# Strain along [111] under uniaxial stress as a control parameter for the transverse strain of Li2Se (antifluorite)

This section determines which strain along [111] under uniaxial stress brings the transverse strain of Li2Se (antifluorite) to -0.363 % within 0.040 %, using PBEsol in ABINIT. Calculations are available only at -2, -1, +1 and +2 %.

The search starts at +1 %, where the result is -0.178 %.
It is known that a crystal that is stretched in one direction usually shrinks across it. Given a result that is too high, the search continued with +2 %, which gave -0.346 %.
This meets the target -0.363 % within the tolerance, and no further run is needed.